Search over pressure for a target minimum direct gap of Pb6SeS5 (C2/m)

Target: a minimum direct gap of 0.747 eV (tolerance 0.010 eV) for Pb6SeS5 (C2/m), to be reached by adjusting the pressure. Method HSE06@PBE, code GPAW 26.7.0. Structure relaxation was done separately, with r2SCAN, before these calculations. Calculations are limited to 0, 1, 2 and 4 GPa.

The first run, at 0 GPa, gives 0.787 eV. Too high at the extreme setting, so the next run moves inward. At 1 GPa the result is 0.718 eV. No setting meets the tolerance. 0 GPa and 1 GPa are neighbours and bracket the target of 0.747 eV, but neither result is close enough. The closest is 1 GPa, with 0.718 eV. Linear interpolation between the two reaches 0.747 eV at about 0.6 GPa.